### Locating a target shear modulus for PbSe (rock salt) by scanning the share of Pb replaced by Ge

We determine the share of Pb replaced by Ge at which the shear modulus of PbSe (rock salt) reaches 32.00 GPa within 0.90 GPa, using PBE calculations in VASP 6.6.1. The accessible settings are limited to 0, 25, 50, 75 and 100 %.

A first calculation at 0 % returns 26.62 GPa.

An initial calculation at the limit of the range gave a value below the target. Only settings in one direction are therefore left, and 25 % follows with 28.78 GPa.

Still short of the target after a step in the right direction, the search continues at 50 %, yielding 31.98 GPa.

Since this matches the target of 32.00 GPa within the tolerance, no further runs are needed.